We sought, among 12 crystals that contain magnesium, a crystal with an elastic constant C11 of 77.56 GPa, within 9.00 GPa. The elastic constant C11 was calculated for one candidate at a time with PET-OMAD-S in UPET 0.3.1.

For reference, the values of mean nearest-neighbour distance obtained in earlier calculations are summarised below for all candidates.

```
candidate  structure  mean nearest-neighbour distance (Å)
CaMg14Ta       P-6m2                                3.055
CaMgW2Se8        I-4                                2.421
MgCuPdSn       F-43m                                2.751
CaMg2SbN      P4/mmm                                2.407
CaMgGe2O6        R-3                                1.940
MgZn2Se3        P3m1                                2.457
MgNi3B         Pm-3m                                2.068
Mg3Sb2As4      P-43m                                2.721
MgPt         WC type                                2.698
MgTiSe3          R-3                                2.559
MgCdO2         I-42d                                2.032
Mg2CdPt     P6_3/mmc                                2.691
```

For crystals that contain magnesium, earlier calculations indicate that the elastic constant C11 is mostly lower where the mean nearest-neighbour distance is larger. This relation informed the order in which candidates were examined.

We began with CaMg2SbN, obtaining an elastic constant C11 of 137.25 GPa.

This is too high, so a crystal with a larger mean nearest-neighbour distance was chosen next: Mg2CdPt, with a mean nearest-neighbour distance of 2.691 Å. It gives 125.38 GPa.

As the result exceeds the target, we turned to MgCuPdSn, whose mean nearest-neighbour distance is larger (2.751 Å). The calculated value is 114.56 GPa.

Since the result is too high, a candidate with a larger mean nearest-neighbour distance was selected, namely CaMg14Ta (3.055 Å), which gives 67.42 GPa.

After four runs, the search was stopped without a match. On the basis of the results obtained and the rule used to guide the search, the crystal sought should have a mean nearest-neighbour distance between 2.751 Å and 3.055 Å, but none of the untried candidates falls within this range. The closest value found was that of CaMg14Ta, at 67.42 GPa.